### Search over pressure for a prescribed lattice parameter a of Y2GaInO6 (P-6m2)

This section describes a search for the pressure that brings the lattice parameter a of Y2GaInO6 (P-6m2) to 3.6166 Å, within 0.0020 Å. All runs use PBE in ABINIT. Calculations are available only at the following settings: 0, 1.5, 3 and 6 GPa.

The first run, at 0 GPa, gives 3.6288 Å.

The present value is too high. As pressure usually shortens the lattice parameters, the appropriate next setting is 1.5 GPa. The calculation at this setting gives 3.6174 Å.

As this lies within the tolerance, the search terminates here.